**Finding the biaxial strain in the (0001) plane that gives ScInN2 (P3m1) the minimum direct gap we want**

The question was at which biaxial strain in the (0001) plane the minimum direct gap of ScInN2 (P3m1) reaches 2.04 eV, within 0.02 eV. I answered it with HSE06 calculations in VASP 6.6.1. All structures had been relaxed beforehand with PBE. The setup allows runs at 0, +1.2, +2.4 and +3.6 %, but not at any other setting.

The run at +2.4 % came first, with 2.27 eV. The value was above the target, so I added a run at +3.6 % to see the direction. That gave 2.03 eV. That was close enough, so the search ended after two runs. Interpolating between the runs, exactly 2.04 eV would be reached at about +3.55 %.